Aim of this experiment: find, among 12 crystals that contain hafnium, one with a maximum zone-centre phonon frequency without LO shift of 662.0 cm⁻¹ (tolerance 20.0 cm⁻¹). Method: PET-OMAD-S in UPET, one candidate after the other.

For each candidate, the mean nearest-neighbour distance is known from previous calculations, as listed here.

```json
[
  {"candidate": "HfNbSiGe", "structure": "Pmm2", "mean nearest-neighbour distance (Å)": 2.64},
  {"candidate": "HfVWC2", "structure": "R3m", "mean nearest-neighbour distance (Å)": 2.12},
  {"candidate": "Hf2SiC", "structure": "Pmc2_1", "mean nearest-neighbour distance (Å)": 2.31},
  {"candidate": "Hf2SiGeO8", "structure": "Pmmm", "mean nearest-neighbour distance (Å)": 1.93},
  {"candidate": "HfTlIrRu", "structure": "F-43m", "mean nearest-neighbour distance (Å)": 2.79},
  {"candidate": "SrHfMo2P6", "structure": "Pma2", "mean nearest-neighbour distance (Å)": 2.48},
  {"candidate": "HfTaNb4N6", "structure": "Amm2", "mean nearest-neighbour distance (Å)": 2.18},
  {"candidate": "ZrHf2TiN4", "structure": "Cmmm", "mean nearest-neighbour distance (Å)": 2.20},
  {"candidate": "Hf3Ti2MoN6", "structure": "C2/m", "mean nearest-neighbour distance (Å)": 2.15},
  {"candidate": "HfSiGeN4", "structure": "I2_12_12_1", "mean nearest-neighbour distance (Å)": 1.81},
  {"candidate": "HfIn3N4", "structure": "Pm-3m", "mean nearest-neighbour distance (Å)": 2.32},
  {"candidate": "HfTaVN3", "structure": "P3m1", "mean nearest-neighbour distance (Å)": 2.14}
]
```

The choice is guided by earlier results for crystals that contain hafnium. In those, crystals with a larger mean nearest-neighbour distance mostly show a lower maximum zone-centre phonon frequency without LO shift. Run 1: Hf3Ti2MoN6, which gives 617.5 cm⁻¹. Too low. The next candidate should have a smaller mean nearest-neighbour distance, so we take HfTaVN3, whose mean nearest-neighbour distance is 2.14 Å. Result: 608.0 cm⁻¹. Contrary to the rule of thumb, HfTaVN3 took us further from the target. The mean nearest-neighbour distance evidently does not decide everything, and the search goes on. Since we are below the target, we move to a smaller mean nearest-neighbour distance. HfVWC2, at 2.12 Å, gives 678.2 cm⁻¹. Hence this crystal is the one we set out to find, and the search ends.